**Identification of a crystal with a specified elastic constant C12 among crystals with the rock-salt structure that contain nitrogen**

Among 8 crystals with the rock-salt structure that contain nitrogen, the one with an elastic constant C12 of 313.02 GPa, within 3.00 GPa, is sought. The elastic constant C12 is calculated with PBEsol in VASP for one candidate at a time.

Values of formation energy from earlier calculations are given for each candidate in the following table.

```
candidate,formation energy (eV/atom)
ScN,-2.09
BN,0.29
GaN,-0.19
YN,-1.89
TaN,-1.06
InN,0.13
LaN,-1.42
AlN,-1.42
```

Earlier results for crystals with the rock-salt structure that contain nitrogen show that those with a higher formation energy mostly have a higher elastic constant C12. This is used to guide the choice of candidates.

1. The search starts with TaN, which gives 148.40 GPa.
2. A higher formation energy is sought in the next candidate because the last result lies below the target. This leads to BN, with 0.29 eV/atom, which gives 313.12 GPa.

This is within the tolerance around the target of 313.02 GPa, so this crystal is the one sought. The search is ended after two runs.